## Choice of a crystal among crystals of space group Cmm2 that contain carbon by lattice parameter c

Which of 15 crystals of space group Cmm2 that contain carbon has a lattice parameter c of 5.5370 Å, within 0.0500 Å? The lattice parameter c is calculated with r2SCAN in VASP 6.6.1, one candidate at a time.

For each candidate, the mean atomic mass is already available:

| candidate | mean atomic mass (u) |
|---|---|
| Si5GeC2 | 29.6 |
| HfSi3Ge2C2 | 54.0 |
| Si2GeC | 35.2 |
| Mo3Ge2PbC2 | 83.0 |
| Zr3TaGe2C2 | 78.0 |
| Si5Sn2C | 48.7 |
| Zr3Ge2PbC2 | 81.3 |
| Si3Ge2PbC2 | 57.6 |
| TaSi3Ge2C2 | 54.3 |
| Ta3Ge2PbC2 | 114.9 |
| Zr3NbGe2C2 | 67.0 |
| Si5C3 | 22.1 |
| Si3Ge2SnC2 | 46.5 |
| NbSi3Ge2C2 | 43.3 |
| Hf3Ge2PbC2 | 114.0 |

Earlier results for crystals of space group Cmm2 that contain carbon show that those with a higher mean atomic mass mostly have a larger lattice parameter c. This guides the choice among the candidates. Starting with Hf3Ge2PbC2, the result is 5.9364 Å. Since the value lies above the target, Zr3Ge2PbC2 is chosen next for its lower mean atomic mass of 81.3 u. It yields 6.0127 Å. The result for Zr3Ge2PbC2 moved away from the target, against the rule of thumb, so the mean atomic mass is not all that counts. Since the value lies above the target, Si5Sn2C is chosen next for its lower mean atomic mass of 48.7 u. It yields 5.5236 Å. This is the crystal that was looked for, and the search stops here.